We look for the pressure at which ZnAu (CsCl type) has a volume per atom of 14.095 Å³, within 0.050 Å³. All runs use LDA in SIESTA 5.4.2. At present, runs can be done only at 0, 5, 10 and 15 GPa.

The first result, at 0 GPa, is 14.825 Å³. It is known that pressure lowers the volume per atom. With the value too high, the next setting is 5 GPa, and it gives 14.445 Å³.

A linear estimate from the last two runs puts the target near 9.6 GPa. We run at 10 GPa, the closest available setting, and get 14.105 Å³. The target, 14.095 Å³, is met within tolerance. Search complete.